Problem: which of 10 crystals that contain tin has a density of 5.868 g/cm³, within 0.090 g/cm³? The density is calculated for one candidate at a time with PBE in GPAW. The mean atomic mass of each candidate is already known and listed below.

```
candidate,mean atomic mass (u)
In3Sn2 (C2/m),116
SnPb3S4 (Cmmm),109
CaNb2Sn3O9 (P-3m1),48
BaSrHfSnO6 (I-4),62
Ti2SnPbO6 (R-3),52
BaNiSnTe4 (I-4),118
Ge5Sn7 (P3m1),100
Si2Ge3Sn5 (Cm),87
SnPb2Se3 (P-3m1),128
Mg2SnO4 (spinel),33
```

Since earlier results for crystals that contain tin show that a higher mean atomic mass mostly comes with a higher density, the mean atomic mass serves as a guide.

1. We begin with BaSrHfSnO6 and obtain 7.172 g/cm³.
2. To bring the value down, Mg2SnO4 is calculated (mean atomic mass 33 u, lower): 4.725 g/cm³.
3. By a straight line through the two latest results, the target lies near a mean atomic mass of 47 u. Trying CaNb2Sn3O9 (48 u) gives 5.268 g/cm³.
4. To bring the value up, the next candidate has a higher mean atomic mass: Ti2SnPbO6 (52 u). It returns 5.414 g/cm³.

Taken together, the results so far and the rule that guided the search place the wanted crystal at a mean atomic mass between 52 u and 62 u. None of the untried candidates falls in that interval, so the search ends here without a match. The closest result was that of Ti2SnPbO6, at 5.414 g/cm³.